Search for a change in volume per atom target among calcium-doped crystals

Problem: which of 9 calcium-doped crystals has a change in volume per atom of -0.480 % within 0.100 %? The change in volume per atom is calculated one candidate at a time with r2SCAN in VASP.

Earlier calculations give the following values of distance to the site's neighbours for the candidates.

```
candidate	crystal structure	defect	mean distance to neighbours (Å)
SrSi2	I4_1/amd	Ca-doped, cell of 30 atoms	3.2567
SrCd	CsCl type	Ca-doped, cell of 32 atoms	3.4146
Sc2InN3	I4/mmm	Ca-doped, cell of 30 atoms	2.3968
ScPtSb	half-Heusler	Ca-doped, cell of 48 atoms	2.8866
LaNbO4	I4_1/a	Ca-doped, cell of 24 atoms	2.4868
LiNbO3	R3c	Ca-doped, cell of 40 atoms	2.2686
SrB6	Pm-3m	Ca-doped, cell of 56 atoms	3.0718
Na2TaO3	C2/m	Ca-doped, cell of 36 atoms	2.3642
BaB6	Pm-3m	Ca-doped, cell of 56 atoms	3.1157
```

Rule from earlier results, limited to calcium-doped crystals: a larger distance to the site's neighbours mostly goes with a smaller change in volume per atom. This rule guides the choice. Calculation begins with Ca-doped SrSi2, which gives -0.997 %. Since the value lies below the target, Ca-doped BaB6 is chosen for its smaller distance to the site's neighbours of 3.1157 Å. It yields -1.066 %. Contrary to the guide, Ca-doped BaB6 moves the result away from the target. The distance to the site's neighbours is therefore not the only factor, and the search goes on. Since the value lies below the target, Ca-doped ScPtSb is chosen for its smaller distance to the site's neighbours of 2.8866 Å. It yields 0.777 %. A linear estimate gives about 3.0429 Å for the distance to the site's neighbours required. Among the candidates not yet calculated, Ca-doped SrB6 is closest at 3.0718 Å. Its result is -0.459 %. This is the crystal sought. The search is complete after four runs.